Using PBEsol in VASP 6.6.1, we calculate the minimum direct gap of 12 crystals of space group Cmmm that contain oxygen one at a time until one comes to 2.5 eV, within 0.1 eV.

The following table collects the mean nearest-neighbour distance of the candidates, as found in earlier calculations.

| candidate | mean nearest-neighbour distance (Å) |
|---|---|
| TiGe3O8 | 1.8969 |
| TiSn3O8 | 2.0055 |
| Sr3HfTi2O9 | 2.1029 |
| ZrSiGe2O8 | 1.8668 |
| SnSeO4 | 2.0462 |
| BiSbO4 | 2.0545 |
| W2MoO9 | 1.9006 |
| Ca3ZrSn2O9 | 2.1281 |
| TiSnO4 | 1.9800 |
| TiC3O8 | 1.5449 |
| TiSi3O8 | 1.7939 |
| Mg5ZnO6 | 2.1018 |

The choice is guided by what earlier results show for crystals of space group Cmmm that contain oxygen, namely that a larger mean nearest-neighbour distance mostly comes with a larger minimum direct gap.

The search begins with Ca3ZrSn2O9, which gives 2.9 eV. The result lies above the target. We therefore move to SnSeO4, with a smaller mean nearest-neighbour distance of 2.0462 Å, and obtain 1.5 eV. Fitting a straight line to the last two results gives a mean nearest-neighbour distance of about 2.1047 Å for the target. The best match left is Sr3HfTi2O9, with 2.1029 Å, and it gives 2.5 eV. This result is within the tolerance of the target value, so the search stops, having needed three runs.